Among 11 crystals of space group Pm, which one has a minimum direct gap of 0.52 eV, to within 0.10 eV? Candidates are calculated one after the other with PBE in VASP 6.6.1.

For all candidates, the mean nearest-neighbour distance has already been calculated. The values are collected below.

```
candidate    mean nearest-neighbour distance (Å)
Ga2BAsN4                                  1.7720
ZnBeCd2Se4                                2.4186
HfSi3GeSnN8                               1.8090
Zn4Te2SeS                                 2.4731
AlGa5As5P                                 2.4543
BeCd2HgSe4                                2.4691
Y3AlGa3InN8                               2.0293
HfGe2N4                                   1.8905
Ta3B3N8                                   1.7001
Al2GaBN4                                  1.7475
KNaH2S2                                   1.8588
```

Among crystals of space group Pm, a larger mean nearest-neighbour distance has mostly been found together with a smaller minimum direct gap in earlier results, and the search is directed accordingly.

The search begins with HfGe2N4. Its minimum direct gap is calculated to be 1.32 eV. Since the result exceeds the target, the next candidate should have a larger mean nearest-neighbour distance. Y3AlGa3InN8, at 2.0293 Å, is selected and yields 1.57 eV. Contrary to expectation, the result for Y3AlGa3InN8 is further from the target. The mean nearest-neighbour distance alone does not account for the behaviour, and the search continues. Since the result exceeds the target, the next candidate should have a larger mean nearest-neighbour distance. ZnBeCd2Se4, at 2.4186 Å, is selected and yields 0.92 eV. Being above the target, this result points to a crystal with a larger mean nearest-neighbour distance. Zn4Te2SeS, whose mean nearest-neighbour distance is 2.4731 Å, gives 0.37 eV. A straight line through the last two results places the target at a mean nearest-neighbour distance of about 2.4582 Å. Of the remaining candidates, AlGa5As5P comes closest, at 2.4543 Å, and gives 0.55 eV. The calculation for AlGa5As5P yields 0.55 eV, which is within the tolerance. This concludes the search after five runs.